Tuning the ionisation energy of CdTe (wurtzite) by thickness of a film with (11-20) faces

The question is at which thickness of a film with (11-20) faces the ionisation energy of CdTe (wurtzite) reaches 5.553 eV, within 0.010 eV. I answer it with LDA calculations in CP2K. I took the crystal structures from a previous relaxation with PBEsol. The set of settings I can compute is fixed to 4.6, 6.9, 9.2 and 11.5 Å, and no other setting can be checked.

I begin with a run at 4.6 Å and obtain 5.727 eV. 6.9 Å is my second choice: the first run sat at one end of the available settings and returned a value that was too high, so the remaining options all lie on one side. The run with 6.9 Å gives 5.623 eV.

I continue further in the same direction, to 9.2 Å. The result is 5.548 eV. That meets the target of 5.553 eV within the tolerance, and the search ends after three runs.